# Finding the thickness of a film with (11-20) faces that gives HfWN2 (P-6m2) a chosen surface energy

For HfWN2 (P-6m2), we search for the thickness of a film with (11-20) faces that brings the surface energy to 2.82 J/m², accepting any result within 0.01 J/m². All runs use PBEsol in VASP. Runs are available at 4.4, 5.8, 7.3 and 8.8 Å and at no other settings.

A first calculation at 7.3 Å returns 2.68 J/m².

The result is too low, but a single run says nothing about which way to go. A second run at 5.8 Å gives 2.71 J/m².

The result moved the right way but is still short of the target, so we go on to 4.4 Å, which gives 2.82 J/m².

That is within the tolerance, and the search stops here, after three runs in total.